Target: a median optical transition energy of 11.729 eV ± 0.200 eV, sought among 15 crystals that contain oxygen. Each candidate is a separate HSE06 calculation in VASP.

Values of band gap from earlier calculations are listed for every candidate below.

<table>
<tr><th>candidate</th><th>structure</th><th>band gap (eV)</th></tr>
<tr><td>SrTiO3</td><td>cubic perovskite</td><td>3.33</td></tr>
<tr><td>KO</td><td>P4_2/mnm</td><td>3.19</td></tr>
<tr><td>SiPb6O8</td><td>F-43m</td><td>3.20</td></tr>
<tr><td>Mg5CdO6</td><td>P-6m2</td><td>3.27</td></tr>
<tr><td>NaO</td><td>P4_2/mnm</td><td>4.01</td></tr>
<tr><td>LiO</td><td>P4_2/mnm</td><td>5.49</td></tr>
<tr><td>Ba2TaBiO6</td><td>C2/m</td><td>3.53</td></tr>
<tr><td>Mg4ZnSnO6</td><td>P-3m1</td><td>0.85</td></tr>
<tr><td>Li3TaO4</td><td>I-43m</td><td>6.08</td></tr>
<tr><td>BaO</td><td>NiAs type</td><td>3.83</td></tr>
<tr><td>SrSnO3</td><td>I4/mcm</td><td>3.50</td></tr>
<tr><td>Ba3PbO4</td><td>Amm2</td><td>2.73</td></tr>
<tr><td>TiSnO3</td><td>P4mm</td><td>2.23</td></tr>
<tr><td>Ba3SnO4</td><td>Amm2</td><td>2.48</td></tr>
<tr><td>Li3BiO4</td><td>I-43m</td><td>2.87</td></tr>
</table>

Earlier work on crystals that contain oxygen suggests that their band gaps and median optical transition energies mostly rise together, a larger band gap going with a higher median optical transition energy. That guided the selection here.

Mg4ZnSnO6 is calculated first and gives 4.924 eV. As the result falls short of the target, the next candidate has a larger band gap. NaO (4.01 eV) yields 10.914 eV. The value is below the target, so LiO is chosen for its larger band gap of 5.49 eV. Its result is 11.805 eV. As this is close enough to the target of 11.729 eV, no further crystals were examined.